A screen of crystals that contain indium by maximum zone-centre phonon frequency without LO shift

To find a crystal with a maximum zone-centre phonon frequency without LO shift of 497 cm⁻¹, within 20 cm⁻¹, candidates from a set of 15 crystals that contain indium are calculated one by one. The calculations use PBE in the unnamed code. The search uses the mean atomic mass of each candidate, already known and given in this table.

| candidate | structure | mean atomic mass (u) |
|---|---|---|
| AlIn4Sb3N2 | R3m | 88.0 |
| InSn | NiAs type | 116.8 |
| AlIn2BN4 | Cm | 40.4 |
| InPt5Pb | P4/mmm | 185.3 |
| In4CdAs4Te | R3m | 99.9 |
| GaInO3 | R-3 | 46.5 |
| ZnAlInO4 | R3m | 38.7 |
| Sc3InO6 | R-3 | 34.6 |
| AlInO3 | R3c | 38.0 |
| AlInBiAs | Pm | 106.4 |
| InAgO | C2/m | 79.6 |
| InAgSe2 | I-42d | 95.2 |
| InPb | CsCl type | 161.0 |
| InAu3O2 | Pmma | 123.0 |
| Al3InO6 | R3 | 29.2 |

Among crystals that contain indium, earlier results suggest that the maximum zone-centre phonon frequency without LO shift mostly falls as the mean atomic mass rises. The search uses this to choose the next candidate.

InPb is calculated first, with a result of 73 cm⁻¹. Too low, so the next choice is InAgO, whose mean atomic mass is lower (79.6 u). The result is 493 cm⁻¹. This crystal meets the target of 497 cm⁻¹, which ends the search.